At which biaxial strain in the (0001) plane does the minimum direct gap of CdTe (wurtzite) come to 0.890 eV, within 0.009 eV? This was determined from r2SCAN+rVV10 calculations performed in VASP 6.6.1. Prior to these calculations, all structures were relaxed with PBE. Runs are available at 0, +1, +2 and +3 % and at no other settings.

At +2 %, the initial run gave a value of 0.964 eV. The value is too high, and one point alone does not indicate the direction of the trend. A second run at 0 % gave 1.069 eV. A straight line through the last two points reaches the target at about +3.4 %. The nearest available setting is +3 %, which gave 0.892 eV. The result is within the tolerance, and no further runs were needed. In total the search took three runs.